For MoP (NiAs type), we search for the biaxial strain in the (0001) plane that gives a volume per atom of 14.569 Å³ within 0.040 Å³, using r2SCAN in VASP. For this question, the data set offers runs at -2, -1, 0, +1 and +2 % and nowhere else.

The search begins at 0 %, which gives 14.455 Å³.

Because the value is too low and stretching a crystal usually gives it more volume, the search chooses +1 % next. That run returns 14.652 Å³.

No setting meets the target. The results at 0 % and +1 %, two neighbouring settings, bracket 14.569 Å³, but neither lies within the tolerance. The closest is +1 %, with 14.652 Å³, and a straight line between the two results reaches the target at about +0.6 %.